# The maximum zone-centre phonon frequency without LO shift of LiNbO3 (R3c) as a function of pressure

We want to find the pressure at which the maximum zone-centre phonon frequency without LO shift of LiNbO3 (R3c) comes to 885.98 cm⁻¹, to within 0.90 cm⁻¹, and use PBEsol calculations in Quantum ESPRESSO 7.5 for this purpose. Runs exist for 0, 1.5, 3 and 6 GPa and for no other settings, so the question has to be answered on this grid.

The first run, at 0 GPa, gives 876.88 cm⁻¹. Since the first run, made at the end of the range, gave a value that was too low, every setting that could raise it lies on the same side. We take 1.5 GPa next and find 881.18 cm⁻¹. Drawing a straight line through the last two results, we expect the target near 3.2 GPa. We run the closest available setting, 3 GPa, and obtain 885.59 cm⁻¹. The result therefore meets the target of 885.98 cm⁻¹ within the tolerance, and we end the search.

For reference, the runs described in this section are gathered below, listed in the order in which they were performed.

\begin{tabular}{lr}
\hline
pressure (GPa) & max. phonon at Γ, no LO shift (cm⁻¹) \\
\hline
0 & 876.88 \\
1.5 & 881.18 \\
3 & 885.59 \\
\hline
\end{tabular}